This record follows a search for the share of Ga replaced by In that brings the mean nearest-neighbour distance of Al2Ga3Sb5 (Cm) to 2.660 Å, within 0.004 Å. All runs used PBEsol in VASP. Results can be looked up for the settings 0, 16.7, 50, 83.3 and 100 %, but not for any intermediate setting.

A first calculation at 100 % yields 2.733 Å. With the first run at the edge of the range and its value too high, there is just one direction left. We continue with 83.3 % and obtain 2.704 Å. From a linear estimate based on the last two runs, the target should lie at about 58 %. Running at 50 %, the closest available setting, gives 2.680 Å. A straight line through the last two runs reaches the target at about 22 %. The nearest setting available is 16.7 %, which gives 2.659 Å. With this result the target of 2.660 Å is met, and the search ends.